We look for the biaxial strain in the (0001) plane at which SiC (P6_3mc) has an in-plane stress of -10.287 GPa. A difference of 1.000 GPa is allowed. The runs use PBEsol in GPAW. The available settings are -2, -1, +1 and +2 %. Runs at any other setting are not possible.

At +2 %, the first run gives 10.985 GPa.

With the value too high, and knowing that more stretching needs more tensile stress, we choose +1 %. This run gives 5.728 GPa.

A straight line through the last two runs reaches the target at about -2.0 %. The nearest available setting is -2 %. It gives -12.945 GPa.

The target lies between the results at -2 % and +1 %. So we try -1 %, which lies between them. It gives -6.214 GPa.

No setting meets the target. The target of -10.287 GPa lies between the results for -2 % and -1 %, which are neighbours. Neither result is within the tolerance. The closest is -2 %, with -12.945 GPa. A straight line between the two results reaches -10.287 GPa at about -1.6 %.